# Finding a crystal with a given volume per atom among crystals that contain cadmium

Here we search for a volume per atom of 21.61 Å³, within 0.30 Å³, among 11 crystals that contain cadmium. Candidates are calculated one at a time with PBE in VASP.

For every candidate, the mean atomic mass is known in advance. Here are the values:

```
candidate  structure  mean atomic mass (u)
BeCd2O        P6/mmm                 62.46
Cd4Se          P-3m1                105.72
ZnCd2S      P6_3/mmc                 80.56
MgCd2S3           P1                 57.55
CdHg2Te3      P6_3mc                149.40
GaCd       CsCl type                 91.07
Cd4Se         I4/mmm                105.72
Cd4S3           P3m1                 77.97
Cd4Se         P4/nbm                105.72
AlCd2       P6_3/mmc                 83.93
CdTeO4        P6/mmm                 50.67
```

Earlier results for crystals that contain cadmium show that those with a higher mean atomic mass mostly have a larger volume per atom. We use this to guide the choice. First we calculate Cd4Se (P-3m1) and obtain 25.56 Å³. Since we are above the target, we move to a lower mean atomic mass and try AlCd2, with a mean atomic mass of 83.93 u. This gives 21.31 Å³. The result is within the tolerance, and this crystal is the one the search was after.